Finding the biaxial strain in the (010) plane at which MgW (Cmmm) reaches the wanted density

For MgW (Cmmm), I look for the biaxial strain in the (010) plane at which the density comes to 10.691 g/cm³, within 0.020 g/cm³, using PBEsol in the unnamed code. I can run the calculations at -3, -2, -1 and 0 % and at no other settings.

The first run, at -3 %, gives 10.831 g/cm³. The value so far is too high. Since stretching a crystal usually lowers its density, I move to -1 %, which gives 10.540 g/cm³.

Going by a straight line through the last two points, the target lies at about -2.0 %. So I take -2 %, the nearest setting, which gives 10.685 g/cm³. That is within the tolerance, and the search stops here.